For Cd8Te3Se4S (P3m1), we search for the biaxial strain in the (0001) plane at which the strain normal to the plane equals 0.4 % within 0.1 %. All runs use PET-OMAD-S in UPET 0.3.1. The set of possible settings consists of -1, -0.5, +0.5 and +1 % and nothing in between.

A first run at +1 % returns -0.8 %. We know that a crystal that is stretched in a plane usually gets thinner across it. With the current value too low, this points to -0.5 %, which yields 0.4 %. This matches the target 0.4 % within the tolerance, so no further run is needed. The search uses two runs.